ScTaB4 (Pmmm): finding the share of B replaced by P that gives the wanted density of states near the Fermi level

The task is to find the share of B replaced by P that brings the density of states near the Fermi level of ScTaB4 (Pmmm) to 0.12 states/eV per atom, within 0.01 states/eV per atom. Calculations with PBE in CP2K answer it. We relax the crystal structures with PBEsol before these calculations. At present the workflow accepts just the settings 0, 6.25, 12.5 and 25 %.

The first result is 0.28 states/eV per atom, at 12.5 %. This is too high, and one run does not show which way to go, so we make a second run at 25 %. It gives 0.38 states/eV per atom. That step moves away from the target. We therefore try 0 %, on the other side, and get 0.12 states/eV per atom. This lies within the tolerance, and the search closes after three runs.